It is to be determined at which biaxial strain in the (111) plane the density of Ta (bcc) reaches 17.557 g/cm³, within 0.010 g/cm³. This is answered by calculations with LDA in GPAW. Only the settings -0.5, 0, +0.5 and +1 % are available for runs.

Starting at 0 %, the first result is 17.478 g/cm³. So far the result is too low. It is known that stretching a crystal usually lowers its density. The search is therefore moved to −0.5 %, and 17.559 g/cm³ is obtained. With this result inside the tolerance, the search is complete after two runs. The setting at which exactly 17.557 g/cm³ would be reached is estimated at about −0.488 % by interpolating between the runs.